**Selecting a crystal by minimum direct gap from films that contain cadmium**

This section looks among 13 films that contain cadmium for one whose minimum direct gap lies within 0.09 eV of 0.83 eV. Each candidate was calculated in turn with PBE in GPAW 26.7.0.

For each candidate, the mean nearest-neighbour distance was already available from earlier calculations. These values are as follows.

| candidate | crystal structure | film | mean nearest-neighbour distance (Å) |
|---|---|---|---|
| CdSO4(100) | Pmn2_1 | 13.2 Å | 1.62 |
| ZnCd2Se3(100) | I-4m2 | 6.4 Å | 2.55 |
| Cd3Te2Se(010) | Imm2 | 13.8 Å | 2.72 |
| BaCd2Sb2(10-11) | P-3m1 | 7.5 Å | 2.96 |
| CdHgTeSe(11-20) | R3m | 9.1 Å | 2.69 |
| MgCdSe2(11-20) | P3m1 | 6.5 Å | 2.57 |
| ZnCdSe2(11-20) | P3m1 | 10.5 Å | 2.50 |
| Li4CdP2(11-20) | R-3m | 6.6 Å | 2.44 |
| CdS(10-10) | wurtzite | 7.3 Å | 2.48 |
| MgCdS2(11-20) | P3m1 | 8.2 Å | 2.44 |
| BaCdSbF(100) | P4/nmm | 7.0 Å | 2.72 |
| MgCdSeS(11-20) | R3m | 8.4 Å | 2.47 |
| KCdCl3(010) | Pnma | 6.1 Å | 2.62 |

Earlier results show a tendency among films that contain cadmium: a larger mean nearest-neighbour distance mostly goes with a smaller minimum direct gap. This served as a guide for the choice.

I began with CdHgTeSe(11-20), which gave 0.97 eV.

The value was too high. Cd3Te2Se(010) has a larger mean nearest-neighbour distance (2.72 Å) and gave 1.06 eV.

Contrary to the rule, Cd3Te2Se(010) took the value further from the target, which shows that the mean nearest-neighbour distance alone does not decide. As the result was above the target, the next candidate needed a larger mean nearest-neighbour distance. BaCd2Sb2(10-11), with 2.96 Å, gave 0.88 eV.

This crystal is the one that was sought, and the search ended after three runs.